**Tuning the pressure to reach a chosen lattice parameter a in ZrTa6C7 (R-3m)**

Here is the question. At which pressure does the lattice parameter a of ZrTa6C7 (R-3m) reach 3.108 Å, within 0.003 Å? We answer it with PET-OMAD-S calculations in UPET 0.3.1. Nothing between the listed points is computed. The available settings are 0, 4, 8 and 16 GPa.

Start with 4 GPa. The value comes out at 3.146 Å.

Right now we are too high. From physics, pressure usually shortens the lattice parameters. So the next run should use 8 GPa. That run gives 3.133 Å.

A linear estimate from the last two points puts the target near 15.7 GPa. We run at 16 GPa, the closest available setting. That gives 3.109 Å.

That result falls inside the tolerance. The search ends here, with three runs in total.